Finding the share of Se replaced by Te that gives Sn4Se3S5 (Pm) its target lattice parameter c

The question for Sn4Se3S5 (Pm) is at which share of Se replaced by Te its lattice parameter c reaches 12.189 Å, within 0.030 Å. We answer it with PBE+D3(BJ) calculations in VASP. The settings available for runs are 0, 33.3, 66.7 and 100 %, and only those.

At 33.3 %, the first result is 12.098 Å.
Too low so far. One run is not enough to know which way to go, so a second one at 0 % follows, giving 11.803 Å.
The step took us further from the target, so next is 66.7 %, on the opposite side. It comes out at 12.209 Å.
That is inside the tolerance, so the search stops here after three runs.
Interpolated between runs, the setting for exactly 12.189 Å comes to about 60.7 %.